The aim is a density of 4.7 g/cm³, within 0.1 g/cm³, among 12 crystals that contain oxygen. Each candidate gets its own SevenNet-l3i5 calculation in SevenNet 0.13.0. Already available for every candidate is the mean atomic mass, listed here.

```
candidate  structure  mean atomic mass (u)
LiAlO2      P4_12_12                  16.5
La2O3           Ia-3                  65.2
Mg2ZnCuO4        R3m                  30.2
LuScSi2O7       C2/c                  35.3
Sr2MgReO6      Fm-3m                  48.2
Ba4PtO6         R-3c                  76.4
LiNbO3        P4/mbm                  29.6
YMg2TaO6      P4/mmm                  41.4
MoTeO6          P4cc                  39.9
ZnSn2O5         Cmcm                  47.8
SrRuO3          Imma                  47.3
LaTi2BiO6     P4/mmm                  54.0
```

Previous data on crystals that contain oxygen link a higher mean atomic mass to a higher density in most cases, and that steers which candidate comes next.

The search starts with LaTi2BiO6, whose density comes out at 7.2 g/cm³. Too high. Next is LiAlO2, which has a lower mean atomic mass (16.5 u), giving 2.5 g/cm³. The two most recent results, joined by a straight line, point to a mean atomic mass of roughly 34.1 u. LuScSi2O7, with 35.3 u, is the nearest remaining candidate, and its calculation gave 4.8 g/cm³. Close enough to 4.7 g/cm³. This crystal is the one, found after three runs.